Which biaxial strain in the (001) plane gives TiTaCo2Rh2Ru2 (Pmmm) a strain normal to the plane of −1.1 %, within 0.2 %? To find out, we calculate the strain normal to the plane with PBEsol in VASP at several settings. Only the settings -2.4, -1.2, +1.2 and +2.4 % are open to calculation, and no values in between can be tried.

We begin at −2.4 % and obtain 2.7 %. So far the value is too high. Physics gives a clear hint here: a crystal that is stretched in a plane usually gets thinner across it. Following that hint, we move to +1.2 % and obtain −1.2 %. This result lies within the tolerance, which completes the search.